Calculations with r2SCAN, performed in VASP for one candidate at a time, are used to find which of 11 films with (010) faces that contain carbon has a work function of 4.1 eV to within 0.1 eV. The mean nearest-neighbour distance of each candidate is known from earlier calculations and is listed below.

| candidate | crystal structure | film | mean nearest-neighbour distance (Å) |
|---|---|---|---|
| Ta5NbC3N3(010) | Amm2 | 9.1 Å | 2.0524 |
| HfTiC(010) | Cmmm | 15.3 Å | 2.1702 |
| Ti2WMoC4(010) | C2/m | 6.1 Å | 2.0549 |
| ZrNb2CN2(010) | Immm | 6.7 Å | 2.1668 |
| YNiC2(010) | Amm2 | 6.7 Å | 1.7942 |
| Si2GeC5(010) | Cm | 4.5 Å | 1.6442 |
| Hf3Ti2C5(010) | Immm | 6.8 Å | 2.2057 |
| Ta2NbCN2(010) | Amm2 | 4.6 Å | 2.0012 |
| Nb2CrCN2(010) | Imm2 | 4.3 Å | 2.0810 |
| TiTaAl2C4(010) | C2/m | 4.6 Å | 2.1080 |
| Si2GeSnC2(010) | Cm | 5.1 Å | 1.9773 |

Since earlier results for films with (010) faces that contain carbon show a smaller work function mostly where the mean nearest-neighbour distance is larger, the candidates are chosen with this in view.

The first calculation, for TiTaAl2C4(010), gives 4.6 eV. This is too high, so a crystal with a larger mean nearest-neighbour distance is taken next. The choice is Hf3Ti2C5(010), with a mean nearest-neighbour distance of 2.2057 Å, and it gives 4.0 eV. The search among the crystals is therefore complete, with this crystal meeting the target of 4.1 eV.